# Which of the films with (001) faces has the wanted ionisation energy

Goal: an ionisation energy of 7.67 eV, within 0.10 eV. Candidates: 12 films with (001) faces. Method: PBEsol in GPAW, one candidate per run. Earlier calculations give the band gap of each candidate. The table lists them.

```
candidate        crystal structure                   film  band gap (eV)
Co2SbAsSe2(001)               P2_1                 11.6 Å          0.187
CaZnF4(001)                 I4_1/a                  8.2 Å          5.052
PtI2(001)                   P2_1/c                 13.4 Å          0.599
Hf3V2O10(001)                    –  8 Å, V at the surface          0.683
K2MgH2F2(001)               I4/mmm                 19.9 Å          3.581
SiGeSn(001)                   C2/m       10.7 Å, H-capped          0.183
ZnSiO3(001)                   C2/m                 22.1 Å          2.654
AgF(001)                 rock salt                  4.9 Å          0.158
GeO2(001)                   rutile                 11.6 Å          0.652
KVSe2(001)                    C2/c                  5.2 Å          0.229
TaNO(001)                   P2_1/c                 10.2 Å          1.767
Al4SiO8(001)                  C2/m                  7.4 Å          2.413
```

Among films with (001) faces, earlier results link band gap and ionisation energy. A larger band gap mostly means a higher ionisation energy. We pick candidates on that basis. Start with TaNO(001). The result is 6.96 eV. That is too low. So a crystal with a larger band gap is next: ZnSiO3(001), with 2.654 eV. It gives 7.64 eV. The result meets 7.67 eV. This is the crystal we sought, found after two runs.